At which biaxial strain in the (001) plane does the mean nearest-neighbour distance of VZn3 (Cu3Au type) reach 2.62 Å, within 0.01 Å? We answer this with PBE calculations in the unnamed code. Only the settings -4.5, -3, -1.5 and 0 % are available for runs.

At 0 %, the first result is 2.70 Å. The current value is too high. Since stretching a crystal usually moves its atoms apart, we choose -1.5 %, and the result is 2.66 Å. A linear estimate from the last two runs points to about -3.0 %, so we run at -3 %, the closest setting, and get 2.62 Å. That is close enough to 2.62 Å, so we stop.